Among 12 crystals of 5 elements, we look for a mean nearest-neighbour distance of 2.23 Å within 0.02 Å. Candidates are run one after another, with r2SCAN in the unnamed code.

The mean atomic mass of each candidate is already known:

| candidate | structure | mean atomic mass (u) |
|---|---|---|
| Zn2AlAgSe2S2 | Fmm2 | 61.0 |
| BaHfTiSnO6 | F-43m | 57.8 |
| CsRbK2Nb4O12 | I4/mmm | 43.0 |
| Al3In3Sb2AsP3 | P31m | 69.7 |
| Ba2SrZr2SnO9 | Cmmm | 53.8 |
| CaTi2PbSO5 | Amm2 | 45.5 |
| GaB3Sb2AsP | Pm | 56.4 |
| BaSrZrPdO6 | F-43m | 51.9 |
| SrAlGaGe2O8 | P3 | 35.2 |
| Zr2HfSnSe2O6 | Fmm2 | 61.1 |
| ScAlInBP4 | Cm | 40.2 |
| Ni2Pd2Ir4Si5Ge3 | Pm | 91.1 |

Earlier results show a trend for crystals of 5 elements. A higher mean atomic mass usually comes with a larger mean nearest-neighbour distance. We choose candidates with this in mind.

The search begins with Zn2AlAgSe2S2. The result is 2.35 Å. Since the result is too high, the next candidate has a lower mean atomic mass: BaSrZrPdO6, at 51.9 u, giving 2.18 Å. A line through the last two points suggests a mean atomic mass of roughly 54.6 u. Among those left, Ba2SrZr2SnO9 is closest at 53.8 u and gives 2.23 Å. That matches 2.23 Å. The search ends after three runs.